We look among 13 crystals of space group I-42d for one with a lattice thermal conductivity at 300 K of 2.39 W/(m K), within 0.50 W/(m K). Each candidate is calculated separately with PET-OMAD-S in UPET. The table lists the mean atomic mass of the candidates, which is known in advance.

```
candidate  mean atomic mass (u)
BeGeAs2                    57.9
AgGaS2                     60.4
In2SbAs                   106.6
GaAgTe2                   108.2
SiSe2                      62.0
MgCdS2                     50.2
NaPN2                      20.5
SiO2                       20.0
MgZnS2                     38.5
GeO2                       34.9
CdZnS2                     60.5
MgCdO2                     42.2
MgCdSe2                    73.7
```

Previous results for crystals of space group I-42d indicate that the lattice thermal conductivity at 300 K is mostly lower when the mean atomic mass is higher. That helps us choose among the candidates.

The first calculation, for MgCdS2, gives 7.48 W/(m K). That is too high, so the next candidate has a higher mean atomic mass: SiSe2, with 62.0 u. It gives 3.27 W/(m K). The value exceeds the target, so MgCdSe2, with a higher mean atomic mass of 73.7 u, comes next and gives 3.99 W/(m K). Here the trend breaks down: MgCdSe2 ends up further from the target. We keep in mind that the mean atomic mass is only a rough guide and continue. As the value lies above the target, In2SbAs is selected, having a higher mean atomic mass of 106.6 u. It gives 9.61 W/(m K). This is a step in the wrong direction: In2SbAs moved away from the target even though the mean atomic mass suggested otherwise. We carry on. As the result is too high, the search moves to a higher mean atomic mass, choosing GaAgTe2 (108.2 u). This gives 2.11 W/(m K). We have found the crystal we were looking for, after five runs.